Search over pressure for the mean nearest-neighbour distance of KScZr2O6 (Pmm2)

Target: a mean nearest-neighbour distance of 2.0493 Å for KScZr2O6 (Pmm2), within 0.0020 Å. Setting varied: pressure. Method: PET-OMAD-S in UPET. The data set covers 0, 3, 6 and 12 GPa and no other settings.

The search begins at 0 GPa, with a result of 2.0672 Å.
So far the result is too high. We know that pressure usually brings the atoms closer together. This points to 6 GPa, which gives 2.0485 Å.
This is close enough to 2.0493 Å. The search is complete.
For exactly 2.0493 Å, interpolation between the runs gives about 5.74 GPa.